We determine at what strain along [001] under uniaxial stress the volume per atom of MoO2 (P4_2/mnm) comes to 11.65 Å³ within a tolerance of 0.01 Å³. The calculations are carried out with PBE in Quantum ESPRESSO 7.5. The setup permits computations at 0, +1.2, +2.4 and +3.6 %, and no further settings are included in the series.

The search opens with a run at +3.6 %, which gives 11.73 Å³. As the current result is too high and stretching a crystal usually gives it more volume, the search continues on the side this indicates, with +2.4 %. That run gives 11.69 Å³. From a straight line through the last two points, the target should lie at about +1.2 %. The closest setting that can be used is +1.2 %, which yields 11.65 Å³. That is close enough to the target, so the search stops at this point, having taken three runs.